The task was to find which of 8 crystals of three elements had a mean nearest-neighbour distance of 2.097 Å, within 0.020 Å. The mean nearest-neighbour distance was calculated with SevenNet-0 in SevenNet for one candidate at a time. The known mean atomic mass of each candidate is given below.

| candidate | structure | mean atomic mass (u) |
|---|---|---|
| Co3Pt4Sn4 | P3m1 | 130 |
| Sr2CuO3 | Immm | 48 |
| Sn5Se3S2 | R-3m | 89 |
| Sc3InO6 | R3 | 35 |
| Sr2ClF3 | R3m | 45 |
| Zn5Te3Se2 | Cm | 87 |
| Ti2CrN3 | Immm | 32 |
| Si3GeO8 | Immm | 24 |

The choice of the next candidate followed earlier results for crystals of three elements, in which a higher mean atomic mass was mostly accompanied by a larger mean nearest-neighbour distance.

1. We started with Sn5Se3S2, which gave 2.977 Å.
2. That was too high, so a crystal with a lower mean atomic mass came next: Ti2CrN3, whose mean atomic mass was 32 u. It gave 2.083 Å.

With this result close enough to 2.097 Å, the search among the crystals was complete.